Using LDA in VASP 6.6.1, we calculate the density of states near the Fermi level of 13 crystals that contain cobalt one by one until one reaches 1.6 states/eV per atom within 0.1 states/eV per atom. The structures used here had been relaxed with PBE. The candidates and their known mean atomic masses are listed below.

```
candidate    structure  mean atomic mass (u)
Co2Cu4PdPt        P4mm                  84.2
MnFe3Co2Ni2       Fmmm                  57.2
Al2CoCu           Cmme                  44.1
TiCo3Ni3W         Pmm2                  73.1
CoCu              C2/m                  61.2
VCo2Si         Heusler                  49.2
TiTaCo6         P4/mmm                  72.8
Co4NiPtRu2        P2/m                  86.5
Fe2CoPd         I4/mmm                  69.3
Mn3Co3Sn2         Amm2                  72.4
CoNiAs2          P-3m1                  66.9
CoNi3Si4            Pm                  43.4
AlGaCo2         P4/mmm                  53.6
```

The choice is guided by earlier results for crystals that contain cobalt: there, a higher mean atomic mass mostly means a higher density of states near the Fermi level.

We start with Fe2CoPd. Its density of states near the Fermi level comes out as 1.0 states/eV per atom. The value falls short, so we choose a higher mean atomic mass. Co4NiPtRu2, with 86.5 u, gives 1.6 states/eV per atom. This is the crystal that was looked for, and the search ends.